The density of states near the Fermi level of BaFe2As2 (I4/mmm) is to reach 0.57 states/eV per atom within 0.01 states/eV per atom. The biaxial strain in the (001) plane needed is found by calculations with r2SCAN in VASP. Before these calculations, all structures were relaxed with PBEsol. The available settings are limited to -1.2, 0, +1.2 and +2.4 %.

At 0 % the value is 0.62 states/eV per atom. Too high, direction unknown from one run. Second run at +1.2 % gives 0.58 states/eV per atom. The search is complete after two runs, as this result lies within tolerance.